Hunting through crystals of two elements for a target elastic constant C33

My aim was a crystal with an elastic constant C33 of 73.9 GPa, within 7.0 GPa, chosen from 10 crystals of two elements. I calculated each candidate's elastic constant C33 in turn with MACE-MPA-0+D3(BJ) in MACE.

For each candidate, the volume per atom is known from earlier calculations. Here are the values.

```
candidate	structure	volume per atom (Å³)
InSb	wurtzite	34.7
AlSb	wurtzite	28.9
HgSe	wurtzite	29.7
GaSb	wurtzite	28.6
SiO2	R32	16.1
InTe	P6_3/mmc	35.3
InN	wurtzite	15.8
AlSe	R3m	24.5
Lu2O3	R-3c	13.3
HfO2	P4_2/nmc	11.0
```

Earlier results for crystals of two elements show that those with a larger volume per atom mostly have a lower elastic constant C33, and I used this to guide my choice.

1. First up is AlSb, with an elastic constant C33 of 100.5 GPa.
2. That is too high, so next comes a crystal with a larger volume per atom: HgSe, with 29.7 Å³. It gives 72.4 GPa.

With this, the search is over: this crystal is the one I was after.